**Finding the pressure that gives MgNi3C (Pm-3m) the wanted volume per atom**

The goal is to find the pressure at which the volume per atom for MgNi3C (Pm-3m) comes to 10.98 Å³, within 0.03 Å³. I ran PBE calculations in VASP at several settings. We can only run at 0, 3, 6, 9 and 12 GPa, which means the closest match among those is the best we can report.

First run: 0 GPa, giving 11.14 Å³. The current value is too high, and pressure lowers the volume per atom. That makes 6 GPa the sensible next step. It gave 10.79 Å³. A straight line through the last two runs hits the target at about 2.7 GPa. The nearest setting available is 3 GPa, which gives 10.96 Å³. This one is inside the tolerance, which ends the search.